At what pressure does La2YAl3O9 (Cmmm) reach a lattice parameter a of 5.3464 Å, within 0.0050 Å? Calculations with PET-OMat-S in UPET 0.3.1 can answer that, as follows. Only the following settings can be run: 0, 3, 6 and 12 GPa.

Starting at 6 GPa, the calculation gives 5.2960 Å. Here it helps to recall that pressure usually shortens the lattice parameters. The value is currently too low, so the next run uses 0 GPa and gives 5.3470 Å.

That counts as a match for the target, and the search is finished after two runs. Interpolated between the calculated points, the setting for exactly 5.3464 Å is roughly 0.07 GPa.